Calculations with SCAN, run in VASP, are used here to find which of 11 crystals of space group P-3m1 has a formation energy of -2.407 eV/atom, within a tolerance of 0.100 eV/atom, testing one candidate at a time. The starting point is the mean nearest-neighbour distance of each candidate, which earlier calculations have already supplied:

| candidate | mean nearest-neighbour distance (Å) |
|---|---|
| LaTiAl2O6 | 1.921 |
| Rb2PtF6 | 2.162 |
| Ru3Si2 | 2.416 |
| SiGe | 2.383 |
| ZrTi2N3 | 2.158 |
| LaLuAl2O6 | 1.935 |
| BaHfAs2O8 | 1.812 |
| Li2InRhO4 | 1.857 |
| TiTaC | 2.154 |
| Hf3CN2 | 2.246 |
| Al3Ru2 | 2.486 |

The choice of candidates is guided by what earlier results show for crystals of space group P-3m1: a larger mean nearest-neighbour distance usually comes with a higher formation energy.

The calculation for Al3Ru2, the first candidate, gives -0.595 eV/atom. This is too high, so the next candidate should have a smaller mean nearest-neighbour distance: TiTaC, with 2.154 Å. It gives -0.644 eV/atom. To bring the value down toward the target, we take BaHfAs2O8, with a smaller mean nearest-neighbour distance of 1.812 Å. Its result is -2.452 eV/atom. That result lies within the tolerance, which makes this crystal the one being sought. The search ends after three runs.